### Matching a desired product of resistivity and mean free path within a set of crystals of space group P6_3/mmc

The task is to pick, from 10 crystals of space group P6_3/mmc, a crystal with a product of resistivity and mean free path of 10.65 ×10⁻¹⁶ Ω m² within 2.00 ×10⁻¹⁶ Ω m². We calculate the product of resistivity and mean free path with PBEsol in the unnamed plane-wave code, one candidate at a time.

Earlier calculations provide the volume per atom of each candidate, and we list these values here.

| candidate | volume per atom (Å³) |
|---|---|
| LaInGe | 25.28 |
| Sc2Si | 18.44 |
| CuAgSi | 14.31 |
| CdCuP | 16.51 |
| Sc2Al | 20.67 |
| Pd | 14.58 |
| ReC2 | 9.44 |
| LiLaSi | 22.40 |
| Cu | 11.32 |
| SrCuP | 20.06 |

The choice is guided by a trend seen in earlier results for crystals of space group P6_3/mmc: a larger volume per atom mostly comes with a larger product of resistivity and mean free path.

1. The search opens with SrCuP, whose product of resistivity and mean free path is 88.35 ×10⁻¹⁶ Ω m².
2. Being above the target, this points to a smaller volume per atom, so we try ReC2 at 9.44 Å³. It yields 6.80 ×10⁻¹⁶ Ω m².
3. A straight line through the last two results puts the target at a volume per atom of about 9.94 Å³. Of the remaining candidates, Cu comes nearest with 11.32 Å³, and it gives 6.70 ×10⁻¹⁶ Ω m².
4. Contrary to the rule of thumb, Cu takes us further from the target. The volume per atom alone does not decide the outcome. Since the result is too low, we move to CuAgSi, whose volume per atom of 14.31 Å³ is larger. Its result is 10.24 ×10⁻¹⁶ Ω m².

This crystal is the one we were looking for, found after four runs.